# Search among crystals that contain iodine for a given elastic constant C11

9 crystals that contain iodine. Looking for an elastic constant C11 of 28.25 GPa (within 1.00 GPa). One calculation per candidate, PBE in the unnamed code.

Below is the volume per atom for every candidate, taken from earlier calculations.

| candidate | structure | volume per atom (Å³) |
|---|---|---|
| Cs2RbGe3I9 | P-3m1 | 42.893 |
| In2Ag2IBr2Cl | P4mm | 37.580 |
| K2CaIN | P4/mmm | 31.480 |
| K3SI | R3 | 44.275 |
| Li3SI | R3 | 21.249 |
| Cs2RbI3 | I4/mmm | 58.056 |
| Ag3IBr2 | P-3m1 | 26.342 |
| Na3LiI4 | R-3m | 32.863 |
| Cs2HgPdI6 | I4/mmm | 44.889 |

For crystals that contain iodine, a larger volume per atom mostly goes with a lower elastic constant C11. That is from earlier results. We use it to pick the next candidate. Started with Li3SI. Got 46.77 GPa. Over target, so larger volume per atom next. Candidate In2Ag2IBr2Cl, volume per atom 37.580 Å³. Result: 22.04 GPa. Linear estimate for volume per atom: 33.479 Å³. Na3LiI4 is closest among those left, with 32.863 Å³. Value 26.11 GPa. From the last two results, a straight line points to a volume per atom of about 30.383 Å³. Ran K2CaIN (31.480 Å³): 31.33 GPa. Search stopped. The results so far and the search rule say the wanted crystal should have a volume per atom between 31.480 Å³ and 32.863 Å³. No untried candidate falls in that range. Closest result: Na3LiI4, with 26.11 GPa.